Search over pressure for a target minimum optical phonon frequency in TiCu (P4/nmm)

The question here is at which pressure the minimum optical phonon frequency of TiCu (P4/nmm) reaches 176.9 cm⁻¹, within 0.7 cm⁻¹. We answer it with calculations using PBE in GPAW. Results can be looked up for the settings 0, 1.5, 3 and 6 GPa, but not for any intermediate setting.

We start at 0 GPa, which gives 173.4 cm⁻¹. With the first run at the edge of the range and its value too low, there is just one direction left. We continue with 3 GPa and obtain 180.3 cm⁻¹. A linear estimate from the last two runs puts the target near 1.5 GPa. We use the closest available setting, 1.5 GPa, and get 176.9 cm⁻¹. This meets the target within the tolerance. In total the search took three runs.